Finding the right band gap among crystals that contain tin

We look for a band gap of 2.530 eV, within 0.100 eV, among 15 crystals that contain tin. The band gap is calculated with PW91 in GPAW, one candidate at a time. The geometry of each crystal was relaxed earlier, using PBE.

Here is the mean atomic mass of each candidate. These values are already known.

```
candidate           mean atomic mass (u)
SnPbTeS (Pmmn)                     121.4
Ir5Sn7 (I4mm)                      149.3
YMgAuSn (F-43m)                    107.2
HfSnPb2O6 (P4/mmm)                  80.8
TiSnPb2O6 (Pmm2)                    67.7
In2SnTe2S2 (I-4m2)                  95.4
Ca2TiSnO6 (Amm2)                    34.3
ZrHf2SnSe8 (P1)                     99.9
Au3Pd3Sn2 (R-3m)                   143.4
LaTiAlSnO6 (F-43m)                  42.8
HfSnPb2O6 (R3m)                     80.8
Sn2SeS3 (R-3m)                      68.8
WSnO5 (Pm)                          54.6
MgSnO3 (R3m)                        38.2
Cu3Ag3Sn2 (Pm)                      94.0
```

Among crystals that contain tin, a higher mean atomic mass mostly goes with a smaller band gap, according to earlier results. That helps us pick the next candidate.

First candidate: Au3Pd3Sn2. Its band gap is 0.000 eV. We are below the target. So we look for a lower mean atomic mass. WSnO5, at 54.6 u, gives 0.509 eV. Too low. The next candidate should have a lower mean atomic mass. We choose MgSnO3, whose mean atomic mass is 38.2 u, and get 0.711 eV. The result is too low. We move to a lower mean atomic mass and take Ca2TiSnO6 (34.3 u). It gives 2.484 eV. It meets the target within the tolerance. We have found our crystal.